### Finding the biaxial strain in the (010) plane that gives HfNiIr2Si4 (Pm) a target density

To find the biaxial strain in the (010) plane that brings the density of HfNiIr2Si4 (Pm) to 10.42 g/cm³ (within 0.02 g/cm³), I ran a series of PET-MAD-S 1.6 calculations with UPET 0.3.1. For this one, runs can be done at -1.6, -0.8, 0, +0.8 and +1.6 % and nowhere in between.

At 0 % the result is 10.51 g/cm³. At this point the result is too high. The physics helps here: stretching a crystal usually lowers its density. So +1.6 % is the sensible next step, and it returns 10.33 g/cm³. A straight line through the last two runs reaches the target at about +0.80 %. The nearest available setting is +0.8 %, which gives 10.42 g/cm³. That meets the target within the tolerance, and the search ends here.